At which strain along [111] under uniaxial stress does the density of TiCo (CsCl type) come to 7.11 g/cm³, within 0.01 g/cm³? This is determined by calculations with MEAM in LAMMPS. The search is confined to -2.25, -1.5, -0.75 and 0 %, since runs are possible at these settings only.

A first run at -0.75 % gives a value of 7.14 g/cm³. Status: the value is too high. It is known that stretching a crystal usually lowers its density. Setting 0 % lies on the side this indicates, and its result is 7.11 g/cm³. This is within tolerance of the target, and the search ends.